Using Quantum ESPRESSO at the rev-vdW-DF2 level, we searched for the biaxial strain in the (0001) plane giving SiGe7C8 (P3m1) a strain normal to the plane of -0.54 %, within 0.10 %. The settings open to us are limited to -1.6, -0.8, +0.8 and +1.6 %.

The run at +1.6 % comes out at -0.88 %. At this stage the value is too low. Given that a crystal that is stretched in a plane usually gets thinner across it, the next setting is -0.8 %, at 0.11 %.

Linearly, the target should lie near +0.78 %. The closest setting available is +0.8 %, and it gives -0.27 %. The search ends without a match. The results for +0.8 % and +1.6 %, which are neighbours, bracket -0.54 %, yet both fall outside the tolerance. +0.8 % comes closest with -0.27 %. Linear interpolation puts the target at about +1.15 %.

The table below summarises each run in turn, in the order carried out.

| strain (%) | normal strain (%) |
|---|---|
| 1.6 | -0.88 |
| -0.8 | 0.11 |
| 0.8 | -0.27 |